Locating a crystal with a specified density among crystals of space group Ima2

To find a crystal among 10 crystals of space group Ima2 with a density of 2.9 g/cm³, within 0.1 g/cm³, the candidates were calculated one by one with PBE, using Quantum ESPRESSO.

The search made use of the mean atomic mass, known for every candidate, as listed in the following table.

| candidate | mean atomic mass (u) |
|---|---|
| SiO2 | 20 |
| K2Zn3P2I2 | 66 |
| SnSiO4 | 35 |
| GaInSb2 | 107 |
| Zn2SeS | 60 |
| CaZnCd | 73 |
| HfTaSi | 129 |
| HfSiO4 | 45 |
| K2Zn3P2Br2 | 55 |
| K2Zn3P2Cl2 | 45 |

The choice was guided by earlier results for crystals of space group Ima2, in which a higher mean atomic mass mostly went with a higher density. The first candidate was K2Zn3P2I2, whose density came out as 3.6 g/cm³. To bring the value down, the search moved to a lower mean atomic mass: Zn2SeS, with 60 u, gave 4.6 g/cm³. The result for Zn2SeS moved away from the target, against the rule of thumb, which showed that the mean atomic mass was not all that mattered. The search was continued. Since the result was too high, the next candidate was chosen with a lower mean atomic mass. This was HfSiO4 (45 u), which gave 2.9 g/cm³. This crystal therefore matched the target of 2.9 g/cm³, and the search was complete after three runs.